This report tracks a search for the thickness of a film with (100) faces that brings the ionisation energy of GaAlN2 (P-4m2) to 5.60 eV within 0.02 eV, using PBEsol in Quantum ESPRESSO. At present, runs can be done only at 4.7, 7.9, 11 and 14.1 Å.

The first result, at 4.7 Å, is 5.39 eV.

Since the first run, at an extreme setting, came out too low, settings on only one side are left. Next: 11 Å, giving 5.69 eV.

The target is bracketed by 4.7 Å and 11 Å. At 7.9 Å, between them, the result is 5.59 eV.

The target, 5.60 eV, is met within tolerance. Search complete.

Each run from this report appears below in the sequence in which it was made.

| thickness (Å) | ionisation energy (eV) |
|---|---|
| 4.7 | 5.39 |
| 11 | 5.69 |
| 7.9 | 5.59 |